# Finding the thickness of a hydrogen-capped film with (001) faces at which Si (diamond) reaches a chosen band gap

The aim is a band gap of 0.81 eV for Si (diamond), within 0.06 eV, by changing the thickness of a hydrogen-capped film with (001) faces. Each setting was calculated with PBEsol, using VASP 6.6.1. Keep in mind that we can only run the calculations at 4.1, 9.5, 14.9 and 20.4 Å, so the answer has to be one of those settings.

A first run at 20.4 Å gives 0.70 eV.
Starting at an extreme setting has a useful consequence here: the value was too low, so every remaining candidate lies on the same side. The next run used 9.5 Å and returned 1.17 eV.
Between 9.5 Å and 20.4 Å lies the target, and 14.9 Å lies between them as well. At 14.9 Å the value is 0.85 eV.
Since this is within the tolerance, the search is finished, with three runs in total.